This search goes through 8 crystals that contain silver until one reaches a product of resistivity and mean free path of 9.161 ×10⁻¹⁶ Ω m² within 0.040 ×10⁻¹⁶ Ω m². Calculations use PBE in SIESTA, one candidate at a time. Earlier calculations give the following values of volume per atom for the candidates.

| candidate | structure | volume per atom (Å³) |
|---|---|---|
| AgAu | P4/mmm | 17.99 |
| AlAg | I4_1/amd | 17.12 |
| LiAg | WC type | 16.68 |
| CdAg | WC type | 19.67 |
| AgPt | P4/mmm | 16.64 |
| LiAg | I4_1/amd | 16.36 |
| LiAg | CsCl type | 15.87 |
| LiAg | R-3m | 16.37 |

For crystals that contain silver, earlier results link a larger volume per atom to a smaller product of resistivity and mean free path in most cases. This trend guides which candidate is tried next.

1. We start with CdAg. Its product of resistivity and mean free path comes out as 8.940 ×10⁻¹⁶ Ω m².
2. The result is below the target. We move to a smaller volume per atom and try AgAu (17.99 Å³), which gives 9.149 ×10⁻¹⁶ Ω m².

The search therefore ends here, with this crystal as the one sought.